## Finding the right biaxial strain in the (001) plane for the maximum atomic spin moment of V3O5 (C2/c)

At what biaxial strain in the (001) plane does the maximum atomic spin moment of V3O5 (C2/c) reach 1.48 μB, within 0.01 μB? Calculations with PBEsol in GPAW 26.7.0 answer the question. Runs were possible at a fixed set of values, namely -3, -2, -1 and 0 %.

At 0 %, the first calculation yields 1.62 μB.

Starting at one end of the range gave a value above the target. The search can now only go in one direction. It continues with -2 %. The result there is 1.48 μB.

That does it. The run at -2 % gives 1.48 μB, and the target is reached after two runs.